Searching crystals that contain sulfur for a given minimum direct gap

Among 10 crystals that contain sulfur we look for a crystal whose minimum direct gap is 2.307 eV to within 0.070 eV. Each candidate is calculated separately with HSE06, using PySCF 2.15.1. Before these calculations, the structures had been relaxed with a different method, PBEsol.

For all candidates the mean atomic mass is known in advance:

| candidate | structure | mean atomic mass (u) |
|---|---|---|
| CdHgSeS | R3m | 106 |
| Cd2HgS3 | I-4m2 | 87 |
| CdZnS2 | P3m1 | 60 |
| SrHfS3 | cubic perovskite | 72 |
| Zn2SeS | P-4m2 | 60 |
| NbAg3S4 | P-43m | 68 |
| Cd3HgSeS3 | Pm | 89 |
| Ag2BiAsS4 | C2/m | 78 |
| K2S3 | Cmc2_1 | 35 |
| Cd2TeS | P3m1 | 96 |

For crystals that contain sulfur, earlier results suggest that a higher mean atomic mass usually comes with a smaller minimum direct gap, so the choice follows that trend.

The calculation for Ag2BiAsS4, the first candidate, gives a minimum direct gap of 0.938 eV. This is too low, so a crystal with a lower mean atomic mass is taken next: K2S3, with 35 u. It gives 2.343 eV. Its result lies within the tolerance, so this is the crystal that was looked for.